## Screening crystals that contain aluminium for a target Young's modulus

Which of 9 crystals that contain aluminium has a Young's modulus of 126.0 GPa, within 2.0 GPa? We calculate the Young's modulus one candidate at a time with MACE-MPA-0 in MACE. Values of the volume per atom from earlier calculations are available for all candidates and appear in the table that follows.

```
candidate    structure  volume per atom (Å³)
Cr4AlGaB4         Cmmm                 9.544
Al8P7N             R3m                19.433
TaAlCo            Cmmm                14.271
AlCd2Cu5        I4/mmm                14.348
Sc3HfAl2Ga2       C2/m                18.846
AlGa4Sb3As2       Imm2                27.193
AlIn3SbN3          R3m                18.129
Li3Al2GaO6        P31m                10.605
AlCoAg            I4mm                14.052
```

The choice of candidates was guided by earlier results for crystals that contain aluminium, in which a larger volume per atom mostly came with a lower Young's modulus.

The search starts with AlGa4Sb3As2, for which the Young's modulus is 69.1 GPa.

This is too low, so a crystal with a smaller volume per atom comes next: Al8P7N, whose volume per atom is 19.433 Å³. It gives 94.9 GPa.

A straight line through the last two results puts the target at a volume per atom of about 10.079 Å³. Of the remaining candidates, Li3Al2GaO6 comes closest (10.605 Å³), and it gives 122.1 GPa.

The value falls short of the target, so the next candidate has a smaller volume per atom. This is Cr4AlGaB4, with 9.544 Å³, and it gives 356.8 GPa.

Taken together, the results so far and the rule that guided the search place the wanted crystal at a volume per atom between 9.544 Å³ and 10.605 Å³, yet none of the candidates still untried falls in that interval. The closest result came from Li3Al2GaO6, at 122.1 GPa, and the search ends here after four runs.